Locating a crystal with a specified volume per atom among crystals of space group I-4

This workflow searches 12 crystals of space group I-4 for a volume per atom of 29.429 Å³, accepting results within 0.700 Å³. Each candidate is calculated in turn with PBEsol in the unnamed code.

The mean atomic mass of each candidate is already known and is listed below.

```
candidate,mean atomic mass (u)
LaLuNb2S8,63.01
KAuRe2O8,61.37
ZnCdNi4O8,38.61
In2CuAgSe4,89.62
InPS4,45.67
Zr2HfTiO8,44.73
LiAuRe2O8,58.69
MnCuAgSiTe4,95.60
Al4GaSb5,78.65
HfSnS4,70.91
NaAuRe2O8,60.03
SiGe4SnPb2,106.46
```

The search draws on a trend seen in earlier results for crystals of space group I-4, where a higher mean atomic mass mostly comes with a larger volume per atom.

1. We begin with LaLuNb2S8, which gives 22.598 Å³.
2. The last result is short of the target, so the search moves to Al4GaSb5, which has a higher mean atomic mass (78.65 u). It returns 29.055 Å³.

With this result inside the tolerance, the crystal sought has been found.